At which pressure does the minimum direct gap of H4C5 (P2_1/c) come to 3.69 eV, within 0.01 eV? To answer this, TASK calculations are run in VASP at several settings. Before these calculations, the structures had been relaxed with a different method, r2SCAN+D3(BJ). Calculations are possible at 0, 0.5, 1 and 1.5 GPa. Settings in between these values are not covered.

Starting at 0 GPa, the calculation returns 3.74 eV.

With the first run at the edge of the available settings already too high, the search can only continue in one direction. It proceeds to 0.5 GPa, where the result is 3.69 eV. This result is within the tolerance, so the search ends here.